**Volume per atom of TiAl (WC type) as a function of pressure**

We look for the pressure at which TiAl (WC type) has a volume per atom of 15.68 Å³, within 0.07 Å³. The runs use PBEsol in VASP 6.6.1. Admissible settings: 0, 4, 8 and 12 GPa. No intermediate values can be computed.

A first calculation at 0 GPa returns 16.19 Å³. With the value too high, the next setting is chosen on the side indicated by physics: pressure lowers the volume per atom. This gives 8 GPa, with the result 15.18 Å³. A straight line through the last two runs reaches the target at about 4.0 GPa. The nearest available setting is 4 GPa, which gives 15.65 Å³. The deviation from the target 15.68 Å³ is within the tolerance. The search ends here.